Search over biaxial strain in the (001) plane for a chosen strain normal to the plane of MgW (Cmmm)

The question is which biaxial strain in the (001) plane brings the strain normal to the plane of MgW (Cmmm) to 0.291 %, within 0.060 %. Each run uses PET-OMAD-S in UPET 0.3.1. Only the settings -1.5, -0.75, +0.75 and +1.5 % are available for runs.

The first run, at −1.5 %, gives 0.590 %.

The value so far is too high. Since a crystal that is stretched in a plane usually gets thinner across it, the next run uses +0.75 %, which gives −0.279 %.

On a straight line through the last two points, the target lies at about −0.73 %. A run at the nearest setting, −0.75 %, gives 0.317 %.

The result lies within tolerance, and the search is complete after three runs.